Here is the question. At which strain along [110] under uniaxial stress does the volume per atom of ZrAg (P4/nmm) reach 19.37 Å³, within 0.02 Å³? We answer it with PBEsol calculations in VASP 6.6.1. The catch is that runs exist for 0, +1.2, +2.4 and +3.6 % and for nothing in between.

First try: +3.6 %. That gives 19.68 Å³. Right now we are too high. From physics, stretching a crystal usually gives it more volume. So the next run should use +1.2 %. That run gives 19.47 Å³. Draw a straight line through the last two runs. It hits the target at about +0.1 %. The nearest setting we can use is 0 %, and it gives 19.38 Å³. That is close enough to the target. The search took three runs.